## Search among crystals of space group R-3m for a specified value of the minimum direct gap

Among 10 crystals of space group R-3m, the one with a minimum direct gap of 5.06 eV, within 0.10 eV, is sought. The minimum direct gap is calculated for one candidate at a time with B3LYP in VASP. The geometries were not relaxed in these calculations but had been optimized earlier with PBEsol.

Known values of the mean atomic mass are collected for every candidate in the table below.

```
candidate	mean atomic mass (u)
CsMgCl3	52.71
YCuO2	46.11
RbBiS2	89.64
CsZnCl3	60.93
AlCuO2	30.63
CsCdCl3	70.33
RbBiTe2	137.41
RbBiSe2	113.10
CdPb3Te4	155.55
GeSnTe2	111.63
```

Candidates were chosen with reference to earlier results for crystals of space group R-3m, which show that a higher mean atomic mass mostly goes with a smaller minimum direct gap. The first candidate is CsMgCl3, for which a minimum direct gap of 7.04 eV is obtained. With the result above the target, RbBiS2 is selected next for its higher mean atomic mass of 89.64 u. This yields 2.87 eV. From a linear estimate, a mean atomic mass of about 70.25 u is expected to give the target. The calculation is therefore performed for CsCdCl3 (70.33 u), the closest remaining candidate, giving 4.89 eV. Assuming a linear relation between the last two points, the target corresponds to a mean atomic mass of roughly 68.70 u. Among the candidates left, CsZnCl3 is closest at 60.93 u, and it yields 4.99 eV. This is within the tolerance of the target, 5.06 eV, and this crystal is therefore identified as the one sought. The search ended after four runs.